Which of 11 crystals that contain germanium has a maximum zone-centre phonon frequency without LO shift of 559.8 cm⁻¹, to within 20.0 cm⁻¹? To answer this, candidates are calculated one after another with PBEsol in VASP. Earlier calculations provide the bulk modulus for every candidate, as given in the following table.

| candidate | structure | bulk modulus (GPa) |
|---|---|---|
| ZrHfGe2O8 | P-4m2 | 184 |
| GeSnSe2 | Pm | 46 |
| LiAlGe | half-Heusler | 60 |
| Si2GeC3 | P6_3mc | 210 |
| Hf3GeO8 | Immm | 224 |
| IrRuSiGe | P4mm | 242 |
| Si2GeC | P-4m2 | 123 |
| SiGe | Pmma | 82 |
| Ti2CoAuGe2 | Pmn2_1 | 168 |
| Si7Ge8Sn | P-4m2 | 77 |
| Si5Ge | I-4m2 | 90 |

Since earlier results for crystals that contain germanium show a higher maximum zone-centre phonon frequency without LO shift mostly where the bulk modulus is higher, the candidates are chosen with this in view.

The first candidate is SiGe, with a calculated maximum zone-centre phonon frequency without LO shift of 479.9 cm⁻¹. The value is below the target. A higher bulk modulus is therefore sought, and Si5Ge (90 GPa) is calculated next, giving 494.8 cm⁻¹. This is too low, so a crystal with a higher bulk modulus is taken next. The choice is Si2GeC, with a bulk modulus of 123 GPa, and it gives 622.5 cm⁻¹. No untried candidate has a bulk modulus between 90 GPa and 123 GPa, which is the range indicated by the results so far and by the rule guiding the search. The search is therefore closed after three runs. The closest result was 622.5 cm⁻¹, for Si2GeC.